To find the crystal among 11 crystals of space group R-3 whose transverse speed of sound is 4.505 km/s, within 0.100 km/s, the candidates were calculated one by one with SevenNet 0.13.0 at the SevenNet-l3i5 level.

The following table gives the mean atomic mass of each candidate, which was known before the search.

| candidate | mean atomic mass (u) |
|---|---|
| La2HgSnO6 | 69.31 |
| GaIn3O6 | 51.02 |
| ZnIn2SnO6 | 50.97 |
| Ca2LaRuO6 | 41.61 |
| Ni3PtAs8 | 80.88 |
| ScInO3 | 41.55 |
| Lu3GaO6 | 69.06 |
| Ga2InBiO6 | 55.92 |
| CdPtCl6 | 65.02 |
| Al3GaO6 | 24.67 |
| LiBiO3 | 52.78 |

The choice of candidates was guided by earlier results for crystals of space group R-3, which show that those with a higher mean atomic mass mostly have a lower transverse speed of sound. The first calculation was done for LiBiO3, and the result is 1.574 km/s. Because the last result is too low, ScInO3 was taken next, as its mean atomic mass of 41.55 u is lower, and the calculation gives 3.457 km/s. The result is too low, which points to a lower mean atomic mass. The next candidate is therefore Al3GaO6, with a mean atomic mass of 24.67 u, and it gives 5.037 km/s. Because none of the untried candidates has a mean atomic mass between 24.67 u and 41.55 u, which is where the results and the search rule place the wanted crystal, we stopped after three runs. The closest value belonged to Al3GaO6, namely 5.037 km/s.